## Determination of the biaxial strain in the (001) plane required for a target volume per atom in GaP (zinc blende)

Calculations at the PBE level with VASP 6.6.1 were used to find the biaxial strain in the (001) plane for which the volume per atom of GaP (zinc blende) equals 21.669 Å³ to within 0.040 Å³. Only the settings 0, +1.2, +2.4 and +3.6 % could be sampled in the calculations.

A first run at 0 % gave 20.839 Å³.

The value obtained so far was too low. Since stretching a crystal usually gives it more volume, the search moved to +2.4 %, which gave 21.413 Å³.

Linear estimation from the last two runs gives approximately +3.5 %. The calculation was therefore performed at +3.6 %, the nearest setting available, and gave 21.687 Å³.

This is within the tolerance, and the search was therefore ended.

The following table collects every run described in this section, in the sequence in which it was carried out.

```
strain (%)  volume per atom (Å³)
0                         20.839
2.4                       21.413
3.6                       21.687
```